### Finding the pressure that gives In2Ge2O7 (C2/m) a target band gap

Target: a band gap of 2.08 eV for In2Ge2O7 (C2/m), to within 0.01 eV, by varying the pressure. Calculations were done with PBEsol in GPAW. We can carry out calculations at 0, 1.5, 3 and 6 GPa, and at no other settings.

Starting at 0 GPa, we obtain 1.96 eV.

Starting from an extreme setting gave a value below the target. That leaves only the settings on one side, and 3 GPa comes next, at 2.08 eV. That is within the tolerance of the target, so the search stops here.